**Finding the pressure at which WO3 (Pbcn) reaches a given density**

At which pressure does the density of WO3 (Pbcn) reach 8.0 g/cm³, within 0.1 g/cm³? r2SCAN+SOC calculations in the unnamed plane-wave code answer this. Calculations are available only at the following settings: 0, 4, 8 and 12 GPa.

The run at 4 GPa comes first and gives 7.6 g/cm³. The result is too low, and because pressure raises the density, the next setting is 12 GPa. It yields 8.2 g/cm³. By a linear estimate, the target lies at about 9.3 GPa. The next run uses the nearest available setting, 8 GPa, and gives 7.9 g/cm³. The value falls inside the tolerance around the target, 8.0 g/cm³, and the search ends.